The target is a mean nearest-neighbour distance of 2.107 Å for Sc5Al3N8 (R-3m), with a tolerance of 0.002 Å. The setting to be varied is the pressure. All runs use PET-MAD-S 1.6 in UPET. The choice of setting is limited. A run can be made at 0, 4, 8 and 12 GPa only.

The search starts at 0 GPa, which gives 2.142 Å.

The current value is too high. We recall that pressure usually brings the atoms closer together. This points to 8 GPa as the next setting, and the calculation gives 2.117 Å.

Drawing a straight line through the last two points, we expect the target near 11.2 GPa. The run at 12 GPa, the nearest setting, gives 2.106 Å.

That value falls within the tolerance, and the search stops here.